**Finding a target Grüneisen parameter in crystals that contain silicon**

Which of 11 crystals that contain silicon has a Grüneisen parameter of 1.54, within 0.06? We calculate the Grüneisen parameter one candidate at a time with PBEsol in VASP. We already have the bulk modulus of every candidate from earlier calculations. The table shows them.

```
candidate   structure  bulk modulus (GPa)
ScSi             Cmcm                 108
LaNi2Si2       I4/mmm                 132
SrAlSiH          P3m1                  55
Si3Sn           P-3m1                  73
ZrPdSi           Pnma                 177
ZrSi             Pnma                 152
MgSiAsP    I2_12_12_1                  69
ZrPtSi           Pnma                 200
ZrNiSi           Pnma                 176
CaSi2          P4_332                  68
NiIrSi4        P4/mmm                 181
```

Earlier results for crystals that contain silicon show that a higher bulk modulus mostly goes with a larger Grüneisen parameter. This guides the choice.

We calculate NiIrSi4 first and get 1.71. Since the result is too high, the next candidate has a lower bulk modulus: ZrNiSi, at 176 GPa, giving 1.65. The value is above the target. We move to a lower bulk modulus and try ZrSi (152 GPa), which gives 1.53. This is the crystal we wanted. We stop here.